For GeTe (R3m), the pressure is varied until the band gap comes to 0.33 eV within 0.01 eV. Runs use VASP with PBE. Runs are possible only at 0, 1, 2 and 4 GPa.

Run 1 at 0 GPa: 0.56 eV. The value from the first run, made at an end of the range, is too high. The settings left all lie on one side. The next run uses 1 GPa and yields 0.52 eV. Since the last step fell short, the next run goes on to 4 GPa and gives 0.33 eV. That is close enough to 0.33 eV, and no further runs are made.